# Reaching a wanted mean nearest-neighbour distance in CoNiSi4 (C2/m) by adjusting the biaxial strain in the (001) plane

The question for CoNiSi4 (C2/m) is this: at which biaxial strain in the (001) plane does its mean nearest-neighbour distance come to 2.3064 Å, within 0.0006 Å? Calculations with SevenNet-l3i5 in SevenNet 0.13.0 will tell us. In answering this, we are restricted to the settings at which a run can be made, namely -1.5, -0.75, 0, +0.75 and +1.5 %.

The first run, at 0 %, gives 2.3121 Å. So far the result is too high. Physics tells us that stretching a crystal usually moves its atoms apart, and following that hint we move to −1.5 %, where the value comes out at 2.3064 Å. The result therefore lies close enough to the target of 2.3064 Å, and we stop after two runs.